## Screening crystals that contain cadmium for a target effective electron mass

Among 8 crystals that contain cadmium, the one with an effective electron mass of 0.08 mₑ, within 0.01 mₑ, was sought by calculating one candidate after another with optB88-vdW in VASP. The crystal structures used here had been relaxed beforehand with PBEsol. For each candidate, the band gap is already known from previous calculations and is shown below.

| candidate | structure | band gap (eV) |
|---|---|---|
| HfCdB2O6 | R-3 | 4.07 |
| Mg2Cd2SO3 | P4/mmm | 0.30 |
| Cd6Te5Se | P3m1 | 0.35 |
| Cd5PbSe3S3 | Cm | 0.77 |
| MgCdSe2 | P3m1 | 1.33 |
| CdPbSe2 | P3m1 | 0.84 |
| CdSnO3 | R-3 | 1.19 |
| ZnCdSe2 | P3m1 | 0.65 |

Earlier results for crystals that contain cadmium show that those with a larger band gap mostly have a larger effective electron mass, and this guided the choice of candidates.

CdPbSe2 is taken first, and its effective electron mass comes to 0.34 mₑ. Being too high, the result leads to Cd6Te5Se, a candidate with a smaller band gap of 0.35 eV. Its calculation gives 0.05 mₑ. Since the result lies below the target, the next candidate has a larger band gap. It is ZnCdSe2, at 0.65 eV, and it gives 0.07 mₑ. The value is close enough to 0.08 mₑ to identify this crystal as the one sought, after three runs.